Using VASP 6.6.1 with PBE+D3(BJ), we determine the biaxial strain in the (0001) plane at which the band gap of Bi2Te3 (R-3m) comes to 0.34 eV, allowing a tolerance of 0.01 eV. Runs are limited to -1.5, -0.75, 0, +0.75 and +1.5 %, and no intermediate settings are available.

The initial calculation at 0 % yields 0.25 eV. This is too low, and a single run does not show which way to go, so a second run is made at −0.75 %. It gives 0.29 eV.

From the last two runs, a linear estimate puts the target at roughly −1.69 %. The run at −1.5 %, the nearest available setting, gives 0.34 eV. The result is within the tolerance of the target value, so no further runs are needed.